The question is which biaxial strain in the (0001) plane brings the mean nearest-neighbour distance of NbW3S8 (P-6m2) to 2.4241 Å, within 0.0020 Å. It is answered with GFN1-xTB in tblite. Values are available at -2.4, -1.2, 0, +1.2 and +2.4 %. Other settings have no entries.

We start at 0 %. This gives 2.4212 Å. The current value is too low. The next setting is +1.2 %, because stretching a crystal usually moves its atoms apart. The result is 2.4295 Å. The results for 0 % and +1.2 % lie on either side of 2.4241 Å. No setting lies between them. Neither result is within the tolerance. The best one is 0 %, which gives 2.4212 Å. A straight line gives about +0.4 % for the target.